# Tuning the volume per atom of LuYCo4 (F-43m) through the strain along [110] under uniaxial stress

To find the strain along [110] under uniaxial stress that gives LuYCo4 (F-43m) a volume per atom of 14.86 Å³ (within 0.01 Å³), I ran UPET with PET-OMat-S at several settings. Keep in mind that the settings are limited to -2, -1, 0, +1 and +2 %.

The first run, at 0 %, gave 14.94 Å³.

So far the value is too high. Since stretching a crystal usually gives it more volume, the next setting should be -2 %. It gives 14.86 Å³. This lies within the tolerance of the target. The search took two runs.